The goal is a mean nearest-neighbour distance of 2.563 Å for NiSb (NiAs type), with a tolerance of 0.003 Å, and the setting we vary is the strain along [0001] under uniaxial stress. Each run is an LDA calculation in GPAW. Runs exist for -3, -1.5, 0, +1.5 and +3 %. Those are the only settings we can pick from.

Starting at 0 %, the result is 2.537 Å.

The value so far is too low. We know that stretching a crystal usually moves its atoms apart, so the next setting should lie on the side that corrects this. That points to +3 %, which gives 2.565 Å.

That is within the tolerance, so the search ends here, after two runs.

An interpolation between the runs puts an exact 2.563 Å at roughly +2.79 %.